Search over 9 crystals of three elements. Target minimum optical phonon frequency: 27.00 cm⁻¹ within 5.00 cm⁻¹. Each candidate is a separate LDA calculation in CP2K. Earlier calculations give the volume per atom for every candidate. These values are listed here.

```
candidate              volume per atom (Å³)
In6As5P (P3m1)                       27.187
CaZn2As2 (P-3m1)                     19.755
SiGeSn2 (P-4m2)                      26.521
SiSnC (C2/m)                         16.425
TiMoS4 (Cm)                          16.871
Zn4Te3Se (P4mm)                      24.896
InCuSe2 (I-42d)                      23.637
ZrNiSn (half-Heusler)                18.055
In2SeS (P-3m1)                       26.752
```

Among crystals of three elements, a larger volume per atom mostly goes with a lower minimum optical phonon frequency. This is known from earlier results. The search uses it to pick candidates. Starting candidate: CaZn2As2, with 63.60 cm⁻¹. The result is above the target. InCuSe2 has a larger volume per atom (23.637 Å³) and is tried next. It gives 57.99 cm⁻¹. That is too high. Next comes a crystal with a larger volume per atom: SiGeSn2, at 26.521 Å³. It gives 62.04 cm⁻¹. SiGeSn2 went the wrong way. So the volume per atom alone does not decide the result. The search continues. Since the result is too high, In6As5P is chosen next for its larger volume per atom of 27.187 Å³. It yields 27.94 cm⁻¹. This is the crystal that was looked for. The search ends here.